My goal was to find, among 10 point defects in crystals that contain tantalum, one whose defect formation energy comes to 1.768 eV within 0.100 eV. I ran PBEsol calculations in Quantum ESPRESSO for one candidate at a time. Here is the outward shift of the neighbours for each candidate, taken from earlier calculations:

| candidate | crystal structure | defect | mean outward shift of neighbours (Å) |
|---|---|---|---|
| ZrTaNb2N4 | P-6m2 | Zr vacancy, cell of 31 atoms | 0.034 |
| HfTaC2 | R-3m | Ta-on-Hf antisite, cell of 28 atoms | −0.032 |
| TaMoN2 | P-3m1 | Ta vacancy, cell of 35 atoms | 0.021 |
| TaInSe2 | P-6m2 | Ta-on-Se antisite, cell of 36 atoms | −0.022 |
| TiTaNbN3 | Pmm2 | Ta-on-Ti antisite, cell of 24 atoms | 0.006 |
| ZrTa4C5 | I4/m | Ta vacancy, cell of 29 atoms | 0.068 |
| TaNb3N4 | P-6m2 | Nb vacancy (site 2 of 2), cell of 31 atoms | 0.082 |
| Ta4C3 | R3m | Ta vacancy (site 4 of 4), cell of 27 atoms | 0.044 |
| TaVO4 | Cmmm | Ta vacancy, cell of 23 atoms | 0.208 |
| TaWMo2Si8 | Pmmm | Ta-on-Si antisite (next to 4 Mo, 5 Si and 1 Ta), cell of 24 atoms | 0.039 |

From what we already know about point defects in crystals that contain tantalum, a higher defect formation energy usually comes with a larger outward shift of the neighbours. That guided the next pick. The first candidate was the Zr vacancy in ZrTaNb2N4. Its defect formation energy is 2.380 eV. Too high. Next I took the Ta-on-Ti antisite in TiTaNbN3, whose outward shift of the neighbours is smaller (0.006 Å), and got 0.440 eV. A linear estimate from the two latest results gives an outward shift of the neighbours near 0.025 Å. I picked the Ta vacancy in TaMoN2, whose outward shift of the neighbours of 0.021 Å is closest, and found 1.762 eV. So this is the crystal I was looking for, and I stopped after three runs.